### Search among films with (100) faces for a target minimum direct gap

For 14 films with (100) faces, the question is which one has a minimum direct gap of 1.257 eV within 0.100 eV. Runs use PBEsol with VASP, one crystal at a time.

Earlier calculations provide the mean nearest-neighbour distance for all candidates, as shown here.

```
candidate       crystal structure    film  mean nearest-neighbour distance (Å)
KIO3(100)                  P2_1/m   8.3 Å                                 2.00
Pb5Se3S2(100)              I4/mmm   8.5 Å                                 2.80
AlIn2SbP2(100)               Imm2  10.5 Å                                 2.50
Hg5Te4S(100)                 Imm2   6.8 Å                                 2.67
TiO2(100)                I4_1/amd   3.8 Å                                 1.83
LiSbBr2F2(100)             Pmn2_1   3.9 Å                                 2.15
In3As2N(100)                 Imm2   4.0 Å                                 2.25
Cd3TeSeS(100)                Imm2   6.5 Å                                 2.58
Al2InSb3(100)               I-4m2  11.1 Å                                 2.69
ZrHfO4(100)                  P2_1   5.0 Å                                 2.00
YNbO4(100)                   P2_1   5.1 Å                                 1.97
Sc2AlN3(100)                 C2/m   9.2 Å                                 2.04
TaNO(100)                    C2/m  18.6 Å                                 1.93
Ag2GeS3(100)               Cmc2_1  11.7 Å                                 2.29
```

The candidates are films with (100) faces. Earlier results for films with (100) faces indicate that a larger mean nearest-neighbour distance mostly comes with a smaller minimum direct gap, and this guides which candidate is tried.

First candidate: LiSbBr2F2(100), giving 3.021 eV.

The result exceeds the target. Next is Al2InSb3(100), whose mean nearest-neighbour distance is larger at 2.69 Å, and it gives 0.874 eV.

A linear estimate through the last two points gives a mean nearest-neighbour distance of about 2.59 Å, so Cd3TeSeS(100), at 2.58 Å, is next. It yields 1.241 eV.

This crystal is the one sought, and the search ends after three runs.